## Screening point defects in crystals that contain germanium by maximum gap near the Fermi level

The search covers 11 point defects in crystals that contain germanium, looking for a maximum gap near the Fermi level of 4.269 eV give or take 0.200 eV. Each candidate is calculated in turn, with HISS in the unnamed plane-wave code.

The table lists the change in volume per atom for each candidate, taken from earlier calculations.

| candidate | crystal structure | defect | change in volume (%) |
|---|---|---|---|
| La2MgGeO6 | R-3 | Bi-doped, cell of 70 atoms | 2.98 |
| ZnGeAs2 | I-42d | Si-doped, cell of 40 atoms | -0.46 |
| ZnGeSb2 | I-42d | Cd-doped, cell of 32 atoms | 1.25 |
| SiGe9 | I-4 | Sn-doped, cell of 40 atoms | 1.51 |
| MgGeO3 | R-3 | 16.7% S | 21.26 |
| CaGe2O5 | P-1 | 10% Se | 8.72 |
| ZnGeO3 | Pnma | P-doped, cell of 40 atoms | 4.58 |
| Cu2HgGeS4 | Pmn2_1 | Cd-doped, cell of 32 atoms | -0.04 |
| CdAg2GeTe4 | I-42m | Sn-doped, cell of 32 atoms | 1.30 |
| CaTiGeO5 | C2/c | P-doped, cell of 32 atoms | 4.35 |
| Mg2GeO4 | spinel | Cd-doped, cell of 56 atoms | 1.59 |

Earlier results suggest a rule for point defects in crystals that contain germanium. Those with a larger change in volume per atom mostly show a larger maximum gap near the Fermi level, and the next candidate is picked accordingly. For MgGeO3 with 16.7% S, the first candidate, the maximum gap near the Fermi level is 5.556 eV. Above the target, so the search moves to a smaller change in volume per atom. CaGe2O5 with 10% Se, with 8.72 %, gives 4.231 eV. This crystal is the one sought. The search is complete after two runs.